**Which of the point defects in crystals that contain tantalum has the wanted defect formation energy?**

The goal is a defect formation energy of 5.2 eV, within 0.2 eV. There are 14 point defects in crystals that contain tantalum to choose from, and each is calculated with SevenNet-l3i5 in SevenNet only when needed.

For each candidate, the outward shift of the neighbours was obtained in earlier calculations. The values are collected here.

```
candidate  crystal structure                                                                                defect  mean outward shift of neighbours (Å)
TiTaSi4                 F222                                                   Ta-on-Ti antisite, cell of 36 atoms                                 0.007
TaMo                    R-3m                           Mo-on-Ta antisite (next to 2 Mo and 6 Ta), cell of 32 atoms                                -0.031
TaRuSb          half-Heusler                                                          Sb vacancy, cell of 23 atoms                                 0.046
TaNb2N3                P-6m2  N vacancy (next to 6 Nb), +1.5% biaxial strain in the (0001) plane, cell of 23 atoms                                 0.025
Ba2ScTaO6             P4/mmm                                                          Ba vacancy, cell of 29 atoms                                 0.068
ScTaO4                  Cmmm                                   O vacancy (next to 1 Sc and 2 Ta), cell of 23 atoms                                 0.135
Hf5TaCN5                P3m1                                             N vacancy (site 3 of 5), cell of 35 atoms                                 0.001
Ta2VC3                 P-3m1                                                    Ta-on-V antisite, cell of 24 atoms                                 0.030
TaW2                    Fmmm           W-on-Ta antisite, −1.2% biaxial strain in the (001) plane, cell of 36 atoms                                -0.013
TaNbAl6               P4/mmm                                                   Al-on-Ta antisite, cell of 32 atoms                                 0.006
YTaO4                   P2/c                                                    Y-on-Ta antisite, cell of 24 atoms                                 0.210
TaNbC2                  R-3m                                                          Nb vacancy, cell of 27 atoms                                 0.072
TiTaB4                P6/mmm                                                          Ti vacancy, cell of 23 atoms                                 0.003
TaNbCN                   P-6                                            Nb vacancy (6-fold site), cell of 35 atoms                                 0.080
```

For point defects in crystals that contain tantalum, the outward shift of the neighbours and the defect formation energy mostly rise together in earlier results, with a larger outward shift of the neighbours going with a higher defect formation energy. The choice below follows this.

As a first candidate, the Ba vacancy in Ba2ScTaO6 gives 7.6 eV.

Too high. A smaller outward shift of the neighbours is needed, so the W-on-Ta antisite in TaW2 (-0.013 Å) is next, giving 0.1 eV.

The last two results, joined by a straight line, point to an outward shift of the neighbours of about 0.042 Å. Of those left, the Sb vacancy in TaRuSb with 0.046 Å is nearest. It yields 2.5 eV.

The search ends here with no crystal found. The results and the guiding rule indicate that reaching the target of 5.2 eV would need an outward shift of the neighbours between 0.046 Å and 0.068 Å. None of the remaining candidates has an outward shift of the neighbours in that interval. Closest was the Ba vacancy in Ba2ScTaO6, at 7.6 eV.